Among 9 crystals of three elements, we want one with a band gap of 4.20 eV, give or take 0.20 eV. The calculations use PBE0 in VASP and treat one candidate per run. Before these calculations, the structures had been relaxed with PBE. Each candidate's mean atomic mass is known in advance. The values are:

| candidate | mean atomic mass (u) |
|---|---|
| PbIF (P4/nmm) | 117.7 |
| ZnCd2S3 (Cmc2_1) | 64.4 |
| Ta3VO10 (Pm) | 53.8 |
| K5Sr2As3 (I4/mmm) | 59.5 |
| Al5GaN6 (R3) | 24.1 |
| GaIn2As3 (P6_3mc) | 87.4 |
| HfSi3O8 (C2/m) | 32.6 |
| Si6SnPb (R3m) | 61.8 |
| Si3GeO8 (C2) | 23.7 |

The search is guided by a trend seen in earlier results for crystals of three elements. Those with a higher mean atomic mass mostly have a smaller band gap.

First up is Si3GeO8, with a result of 7.33 eV. Since the value is too high, we pick Si6SnPb, whose mean atomic mass is higher at 61.8 u. The calculation gives 0.60 eV. The linear estimate from the last two results is a mean atomic mass of about 41.4 u. We take HfSi3O8, the nearest candidate left with 32.6 u, and obtain 5.99 eV. The target lies below this result, so the search continues with Ta3VO10, which has a higher mean atomic mass of 53.8 u. It yields 3.57 eV. At this point the search has run out of useful candidates. Based on what we have computed and on the rule we followed, the wanted crystal should have its mean atomic mass somewhere between 32.6 u and 53.8 u. None of the remaining candidates does. The closest we came was Ta3VO10, with 3.57 eV.